### Adjusting strain along [1-100] under uniaxial stress to reach a chosen volume per atom in Zn3CdSe3S (R3m)

Calculations with Stillinger-Weber in LAMMPS were used to find the strain along [1-100] under uniaxial stress that brought the volume per atom of Zn3CdSe3S (R3m) to 23.189 Å³, within 0.020 Å³. The runs were limited to -2, -1, 0, +1 and +2 %. No other settings were possible.

First run at 0 %: 23.240 Å³.

Since the value was too high and stretching a crystal usually gives it more volume, the setting was moved to -1 %. That run gave 23.148 Å³.

Between the neighbouring settings -1 % and 0 % the result crossed the target, 23.189 Å³, but neither run landed within the tolerance. Best result: -1 %, giving 23.148 Å³. A straight-line estimate placed the target near -0.6 %.